Setting the biaxial strain in the (110) plane so that Ta4Co2WMo (P4/mmm) has the required mean nearest-neighbour distance

Problem: at which biaxial strain in the (110) plane does the mean nearest-neighbour distance of Ta4Co2WMo (P4/mmm) reach 2.7623 Å, to within 0.0010 Å? This is answered by calculations with PBE in VASP 6.6.1. Only 0, +0.75, +1.5 and +2.25 % may be used as settings for the runs.

The first run, at 0 %, gives 2.7372 Å. At present the value is too low. It is known that stretching a crystal usually moves its atoms apart, so the search moves to +1.5 %. This gives 2.7532 Å. A straight line through the two latest results meets the target near +2.35 %, so the next run is at +2.25 %: 2.7618 Å. This falls within the tolerance, which ends the search.

The runs described above are collected in the following table, in the order they were performed.

| strain (%) | mean nearest-neighbour distance (Å) |
|---|---|
| 0 | 2.7372 |
| 1.5 | 2.7532 |
| 2.25 | 2.7618 |